At which thickness of a film with (100) faces does Sc4AlN5 (I4/m) reach a band gap of 0.39 eV, within 0.03 eV? This is determined by calculations with PBEsol in VASP. Calculations are available only at 3.5, 6.9, 10.4 and 13.9 Å.

At 3.5 Å, the first calculation yields 1.44 eV. 6.9 Å is run second. The first run used an extreme setting and gave too high a value, which leaves only settings on one side. The value for 6.9 Å is 0.97 eV. The value moved toward the target but did not reach it, so 10.4 Å is tried next. It gives 0.47 eV. Continuing in the same direction, the run at 13.9 Å gives 0.39 eV. The result matches 0.39 eV within the tolerance. The search ends after four runs.